This problem asks for the strain along [1-100] under uniaxial stress that brings the mean nearest-neighbour distance of HfSeS (P3m1) to 2.5775 Å, within 0.0006 Å. Each run is a PBE+D3(BJ) calculation in GPAW. Only the settings -1.5, -0.75, 0, +0.75 and +1.5 % are available for the runs.

A first run is made at 0 %. It gives 2.5834 Å. It is known that stretching a crystal usually moves its atoms apart. As the value so far is too high, the next setting lies on the side this indicates, and the run at -0.75 % gives 2.5775 Å. This is within the tolerance, and the search ends here.